Density as a criterion for choosing among crystals of space group Imm2

The aim is to identify, among 11 crystals of space group Imm2, a crystal with a density within 0.20 g/cm³ of 2.44 g/cm³. The density is obtained with rev-vdW-DF2 in VASP for a single candidate at a time. Known in advance for all candidates is the mean atomic mass, as listed here:

| candidate | mean atomic mass (u) |
|---|---|
| VWMo2S8 | 57 |
| AlGa2N3 | 35 |
| W2Te3Se | 138 |
| AlB3PN3 | 17 |
| GeSn2C2 | 67 |
| Ge3C2 | 48 |
| AgNO2 | 38 |
| GaB3N4 | 20 |
| TaWMo2S8 | 68 |
| AlB3P4 | 23 |
| InB7N8 | 19 |

Among crystals of space group Imm2, a higher mean atomic mass has generally gone together with a higher density in earlier results, and the search makes use of this. Starting with AgNO2, one obtains a density of 4.76 g/cm³. The value lies above the target. The search therefore turns to AlB3PN3, whose mean atomic mass of 17 u is lower, and obtains 2.42 g/cm³. This value agrees with the target of 2.44 g/cm³ within the tolerance, so this crystal is the one sought.